This search determines which of 13 crystals of space group P4/mmm reaches an effective electron mass of 0.678 mₑ within 0.030 mₑ. The effective electron mass is obtained with PBE in SIESTA, for one candidate per run. The candidates and their band gap, as obtained in earlier calculations:

| candidate | band gap (eV) |
|---|---|
| SrCaZrSnO6 | 1.4 |
| Ba2Hf3PbO9 | 3.3 |
| La2LuScO6 | 1.4 |
| La2ScGaO6 | 2.9 |
| NaNbSO2 | 0.8 |
| K2CdHgCl6 | 0.4 |
| NaCa2Ta3O10 | 2.2 |
| TiGe2SnO6 | 1.3 |
| Ba2SrHf3O9 | 3.5 |
| Li5GaTeN2 | 0.5 |
| SrZrSnPbO6 | 1.3 |
| LaLuAl2O6 | 3.2 |
| La2YAlO6 | 1.9 |

In earlier results for crystals of space group P4/mmm, crystals with a larger band gap mostly also had a larger effective electron mass, and this is used to direct the search.

For K2CdHgCl6, the first crystal calculated, the effective electron mass comes out as 0.208 mₑ.

The value is too low. NaCa2Ta3O10, with its larger band gap of 2.2 eV, is calculated next and yields 0.420 mₑ.

To raise the result, Ba2Hf3PbO9 is chosen, whose band gap is larger (3.3 eV). Its value is 0.896 mₑ.

From a linear estimate, the target corresponds to a band gap near 2.8 eV. La2ScGaO6, with 2.9 eV, is the nearest remaining choice and gives 0.673 mₑ.

This is the crystal that was looked for. No further candidates are examined.